Which of the 9 crystals of space group Fm-3m that contain oxygen has an effective hole mass of 1.38 mₑ, to within 0.04 mₑ? The effective hole mass is calculated for one candidate at a time with r2SCAN in GPAW 26.7.0. For reference, the table below lists the minimum direct gap of every candidate, taken from earlier calculations.

```
candidate  minimum direct gap (eV)
ScTaSn2O6                      2.2
Sr2YSbO6                       4.7
Ba2TiPbO6                      2.0
Ba2ZrHfO6                      3.9
Sr2HfPbO6                      3.3
Sr2ZrHfO6                      4.1
Ca2ZrHfO6                      4.1
Ba2ZnTeO6                      1.6
Ba2TaBiO6                      3.0
```

In earlier results for crystals of space group Fm-3m that contain oxygen, crystals whose minimum direct gap is larger mostly have an effective hole mass that is larger as well. This trend steers the search.

For the first candidate, Ba2ZnTeO6, the result is 1.26 mₑ. Since the value is too low, Ba2TiPbO6 is tried next because of its larger minimum direct gap of 2.0 eV. Its result is 1.19 mₑ. This goes against expectation: Ba2TiPbO6 brings the value further from the target, so factors other than the minimum direct gap play a part. The search proceeds. Since the value is too low, ScTaSn2O6 is tried next because of its larger minimum direct gap of 2.2 eV. Its result is 0.41 mₑ. The rule of thumb fails for ScTaSn2O6, whose result lies further from the target. The minimum direct gap alone does not decide the outcome, and the search carries on. As the value falls short of the target, a crystal with a larger minimum direct gap is chosen next. This is Sr2YSbO6, at 4.7 eV, and the result is 1.36 mₑ. With this result inside the tolerance, the crystal sought has been found.